A crystal with the wanted minimum direct gap among crystals that contain calcium

Among 13 crystals that contain calcium, I look for one with a minimum direct gap of 3.96 eV, within 0.20 eV, calculating one candidate at a time with PBE0@PBE in GPAW. The geometries are those relaxed with PBEsol, a separate step with another method.

I start from the known mean atomic mass of the candidates, listed here.

| candidate | structure | mean atomic mass (u) |
|---|---|---|
| Ca3AsF3 | Pm-3m | 36.02 |
| Ca3SbN | Pm-3m | 51.20 |
| Ca3PN | Pm-3m | 33.04 |
| Ca3SbAs | Pm-3m | 63.38 |
| Ca3AsN | Pm-3m | 41.83 |
| CaGa2As2 | P2_1/c | 65.87 |
| CaLi2SiO4 | P3_121 | 18.25 |
| CaMgC2O6 | R-3 | 18.44 |
| Ca3AsBr3 | Pm-3m | 62.12 |
| CaZrAl2O6 | P4/mmm | 28.13 |
| K2Ca2BrCl5 | Cmmm | 41.55 |
| Ca3BiN | Pm-3m | 68.64 |
| Ca4SbBr2N | I-4m2 | 56.99 |

Among crystals that contain calcium, a higher mean atomic mass mostly goes with a smaller minimum direct gap, according to earlier results. That guides which candidate I try. For CaGa2As2, the first candidate, the minimum direct gap comes out at 2.40 eV. Since the result lies below the target, I pick Ca3SbN, whose mean atomic mass is lower at 51.20 u. It gives 1.98 eV. Ca3SbN goes the wrong way, contrary to the rule of thumb. The mean atomic mass alone does not decide the result. Since the result lies below the target, I pick Ca3AsF3, whose mean atomic mass is lower at 36.02 u. It gives 3.98 eV. That is within the tolerance, so this is the crystal the search was for.